### A survey of crystals that contain oxygen in pursuit of a target band gap

Calculations with WC in GPAW are used to identify which of 12 crystals that contain oxygen reaches a band gap of 3.82 eV, within 0.10 eV. The candidates are treated one at a time. Previous calculations have established the formation energy of all the candidates, which are summarised in the table below.

| candidate | structure | formation energy (eV/atom) |
|---|---|---|
| ScGaO3 | P6_3/mmc | −2.746 |
| MgZnO2 | R-3m | −2.075 |
| CsAlO2 | Fd-3m | −2.556 |
| Na2TaNbO6 | R3 | −2.636 |
| GaInO3 | P6_3/mmc | −1.768 |
| HfO2 | rutile | −3.511 |
| CaTiO3 | cubic perovskite | −3.167 |
| BaSrTe2O6 | Pm | −1.991 |
| Cu2PbO2 | I4_1/amd | −0.590 |
| ScGaO3 | R-3c | −2.603 |
| ScSbO4 | Cmmm | −2.407 |
| Sc4ZnCdO8 | F-43m | −2.941 |

For crystals that contain oxygen, earlier work suggests a general tendency: where the formation energy is higher, the band gap is mostly smaller. The search makes use of this.

1. The first calculation, for ScSbO4, yields 1.66 eV.
2. With the value below the target, HfO2 is chosen for its lower formation energy of −3.511 eV/atom. Its result is 3.83 eV.

That matches the target of 3.82 eV, so this crystal is the one being looked for.